Finding the pressure at which HfPbO3 (cubic perovskite) attains a target mean nearest-neighbour distance

The question here is at which pressure the mean nearest-neighbour distance of HfPbO3 (cubic perovskite) reaches 2.2004 Å, within 0.0020 Å. I answered it with PET-OMAD-S calculations in UPET 0.3.1. I could run the calculations only at the following settings: 0, 3, 6 and 12 GPa.

The first run, at 0 GPa, gave 2.2247 Å. The last result was too high, and because pressure usually brings the atoms closer together, the following run used 3 GPa. It returned 2.2125 Å. A linear estimate from the last two results puts the target near 6.0 GPa. I used the closest available setting, 6 GPa, which gave 2.2010 Å. This falls within the tolerance, and the search was complete.

The complete sequence of runs is given below.

| pressure (GPa) | mean nearest-neighbour distance (Å) |
|---|---|
| 0 | 2.2247 |
| 3 | 2.2125 |
| 6 | 2.2010 |